**Finding the biaxial strain in the (001) plane that gives B2PN (P-4m2) the wanted density**

At what biaxial strain in the (001) plane does B2PN (P-4m2) reach a density of 3.096 g/cm³, within 0.006 g/cm³? To find out, I run calculations with PBEsol in VASP 6.6.1. For reference, the settings that can be run are 0, +0.8, +1.6 and +2.4 %. Values in between cannot be computed directly.

First run: at 0 %, the value is 3.212 g/cm³. So far the result is too high. It is known that stretching a crystal usually lowers its density. That points to +0.8 % as the next setting, and it gives 3.173 g/cm³. A linear estimate from the last two points puts the target near +2.38 %. I run at +2.4 %, the closest setting, and get 3.098 g/cm³. This meets the target of 3.096 g/cm³ within the tolerance, which ends the search.